Which of 10 crystals of space group C2/m has a Debye temperature of 485 K, within 10 K? Candidates are calculated one after another with PET-OMat-S, run in UPET. Values of mean nearest-neighbour distance from earlier calculations are given for each candidate in the table below.

| candidate | mean nearest-neighbour distance (Å) |
|---|---|
| Hf2W3Si10 | 2.6189 |
| Ta5MoC6 | 2.2081 |
| Zr5TiN6 | 2.2446 |
| Y2Al3InN6 | 2.1578 |
| ScAlGa6N8 | 2.0840 |
| ZrHf2Sn3N8 | 2.1375 |
| MnGeS2 | 2.6229 |
| FeNi4 | 2.4785 |
| WMoSi2Ge2 | 2.6532 |
| Ti3TaMn4 | 2.5845 |

Earlier results for crystals of space group C2/m show that those with a larger mean nearest-neighbour distance mostly have a lower Debye temperature. This was used to guide the choice.

The first candidate is ScAlGa6N8, with a Debye temperature of 702 K. Too high. Next comes FeNi4, whose mean nearest-neighbour distance is larger (2.4785 Å). Result: 482 K. The target of 485 K is met by this crystal. The search is complete after two runs.